Identifying a crystal with a specified band gap among crystals of space group R3m

Among 10 crystals of space group R3m, a crystal is sought whose band gap lies within 0.06 eV of 1.29 eV. The band gap is obtained candidate by candidate from RPBE calculations in Quantum ESPRESSO. The structures used here were relaxed beforehand with PBE.

Each candidate's mean atomic mass, known beforehand, is given in the following table.

<table>
<tr><th>candidate</th><th>mean atomic mass (u)</th></tr>
<tr><td>Pt3Sn2TeS</td><td>140.33</td></tr>
<tr><td>Ga2In2Bi3As</td><td>133.87</td></tr>
<tr><td>HfNbCN</td><td>74.35</td></tr>
<tr><td>HfSiC2</td><td>57.65</td></tr>
<tr><td>K2TaNbO6</td><td>44.80</td></tr>
<tr><td>TiSiC2</td><td>24.99</td></tr>
<tr><td>Pt3SnPbTeS</td><td>152.97</td></tr>
<tr><td>CoNiRu2Si8</td><td>45.37</td></tr>
<tr><td>Al2SbAs</td><td>62.66</td></tr>
<tr><td>Al5As3P2</td><td>42.16</td></tr>
</table>

Earlier results for crystals of space group R3m show that those with a higher mean atomic mass mostly have a smaller band gap, and this guides the choice of candidates. The search started from Pt3SnPbTeS, for which the calculated band gap is 0.00 eV. The last result is too low, so a crystal with a lower mean atomic mass was taken next: HfNbCN, with a mean atomic mass of 74.35 u. It gave 0.00 eV. Since the value falls short of the target, the next candidate was chosen with a lower mean atomic mass. This is TiSiC2, at 24.99 u, and the result was 1.33 eV. This crystal is therefore the one sought, and the search is concluded after three runs.